The task: among 9 crystals that contain tin, find one with a maximum zone-centre phonon frequency without LO shift of 521.44 cm⁻¹, give or take 20.00 cm⁻¹. Each candidate is calculated separately with SevenNet-l3i5, using SevenNet 0.13.0.

From earlier calculations we already know the bulk modulus of every candidate:

| candidate | bulk modulus (GPa) |
|---|---|
| SiSnC2 (P3m1) | 177 |
| BaRu2SnO6 (P4/mmm) | 168 |
| BaSnO2 (P2_1/c) | 43 |
| Ba3ZrSn2O9 (P-3m1) | 145 |
| GaAuPdSn (P3m1) | 84 |
| NiCu4Au3Sn4 (Amm2) | 98 |
| Ga2Pd3Sn2 (Cm) | 85 |
| MnSnO3 (R3c) | 152 |
| Ni3PtSi2Sn2 (Pm) | 132 |

To choose the next candidate, we use a trend from earlier results for crystals that contain tin: where the bulk modulus is higher, the maximum zone-centre phonon frequency without LO shift is mostly higher too.

1. Starting with Ba3ZrSn2O9, we get 742.20 cm⁻¹.
2. Since the result exceeds the target, the next candidate has a lower bulk modulus. This is NiCu4Au3Sn4 (98 GPa), which gives 204.28 cm⁻¹.
3. Drawing a straight line through the last two points, we expect the target near a bulk modulus of 126 GPa. The closest candidate left is Ni3PtSi2Sn2, at 132 GPa. Its result is 384.04 cm⁻¹.

At this point the exercise has a clear outcome. Following the rule, the wanted crystal should have a bulk modulus from 132 GPa to 145 GPa, but no untried candidate lies in that interval. Of the crystals we did compute, Ni3PtSi2Sn2 came nearest, with 384.04 cm⁻¹. In all, the search took three runs.